At which biaxial strain in the (0001) plane does the strain normal to the plane of Zr4AlCdC2 (P-6m2) reach -0.523 %, within 0.100 %? PET-OMAD-S calculations in UPET 0.3.1 answer this. Calculations are limited to the settings -1.5, -0.75, +0.75 and +1.5 %.

Starting point: +1.5 %, giving -0.938 %. The value so far is too low. Since a crystal that is stretched in a plane usually gets thinner across it, the next setting is +0.75 %, which gives -0.465 %. That meets the target -0.523 % within the tolerance. Search complete after two runs. For exactly -0.523 %, interpolation between the runs suggests about +0.842 %.